Setting the density of states near the Fermi level of ZrCoBC (P4/nmm) by adjusting the thickness of a film with (100) faces

At what thickness of a film with (100) faces does ZrCoBC (P4/nmm) get a density of states near the Fermi level of 0.525 states/eV per atom, within 0.008 states/eV per atom? Calculations with PBEsol in the unnamed plane-wave code answer that. Keep in mind that calculations could only be done for 5, 6.7, 8.4 and 10.1 Å.

I began at 5 Å and got 0.733 states/eV per atom. With the first run at the end of the range already too high, the search could only move one way. Running 6.7 Å gave 0.565 states/eV per atom. Continuing in the same direction to 8.4 Å gives 0.526 states/eV per atom. That matches 0.525 states/eV per atom within tolerance, so the search is done.